For Sc2GaInO6 (R3), we look for the biaxial strain in the (11-20) plane that gives a density of 5.11 g/cm³ (within 0.01 g/cm³). Calculations with MACE-MPA-0 in MACE 0.3.16 will tell us. We can only run the calculation at a fixed set of settings. These are -2, -1, 0, +1 and +2 %.

The first run is at 0 %. It gives 5.22 g/cm³. We are too high at the moment. Recall that stretching a crystal usually lowers its density. This points us to +2 %, which gives 5.11 g/cm³. This is within the tolerance, and the search ends. In total we made two runs.